### A search of crystals of space group C222 for a given formation energy

Among 11 crystals of space group C222, one is to be found whose formation energy equals -0.3777 eV/atom within a tolerance of 0.0200 eV/atom. The candidates are calculated one after another, with LDA in VASP.

Earlier calculations give the volume per atom of the candidates, which is tabulated below.

\begin{tabular}{lr}
\hline
candidate & volume per atom (Å³) \\
\hline
Mg3Cu3Ag2 & 14.7 \\
TiMo2Si6 & 13.2 \\
Ta4Al11Pt & 15.3 \\
Mg3CuAg4 & 16.0 \\
NbW3O8 & 10.7 \\
Lu2FeNi3B4C2 & 10.0 \\
Mg3Cu2Ag3 & 15.3 \\
HfSi4Ge6Sn & 23.1 \\
NbW2Si6 & 13.5 \\
CdHg2S3 & 24.6 \\
W2MoGe6 & 14.7 \\
\hline
\end{tabular}

Earlier results for crystals of space group C222 show a tendency for a larger volume per atom to go with a higher formation energy, and this tendency guides the search.

The first candidate is Lu2FeNi3B4C2, and its formation energy is found to be -0.5559 eV/atom. A value below the target calls for a crystal with a larger volume per atom. The choice falls on NbW3O8 (10.7 Å³), which yields -2.3990 eV/atom. The outcome for NbW3O8 moves away from the target, so the volume per atom is seen to be an imperfect guide. The search is continued with the remaining candidates. As the result is too low, CdHg2S3 is taken next, its volume per atom of 24.6 Å³ being larger. The calculation gives -0.3871 eV/atom. Since the target of -0.3777 eV/atom is met within the tolerance, this crystal is taken as the answer.